Among 10 crystals of space group Pm, which one has a shear modulus of 145 GPa, to within 4 GPa? Candidates are calculated one after the other with PET-MAD-S 1.6+D3(BJ) in UPET. The table below lists the previously calculated volume per atom for each of the candidates.

| candidate | volume per atom (Å³) |
|---|---|
| YSc4AlN6 | 11.3 |
| ZrTiS6 | 19.6 |
| GaIn3Te4 | 33.9 |
| Al6SbAsP4 | 21.9 |
| Sb4Te2SeS3 | 27.9 |
| Ga4In4Se7S | 26.3 |
| Sb8Te3Se2S7 | 27.7 |
| Zr3SnSe6S2 | 25.1 |
| Cd3HgSeS3 | 26.0 |
| ScAlB2N4 | 8.5 |

Previous calculations on crystals of space group Pm show a tendency for the shear modulus to be lower when the volume per atom is larger. This tendency informs the choice of the next candidate.

The first calculation is carried out for GaIn3Te4 and yields a shear modulus of 15 GPa.

Since the result falls short of the target, the next candidate should have a smaller volume per atom. YSc4AlN6, at 11.3 Å³, is selected and yields 142 GPa.

The value agrees with the target of 145 GPa within the tolerance, so this crystal is the one being looked for.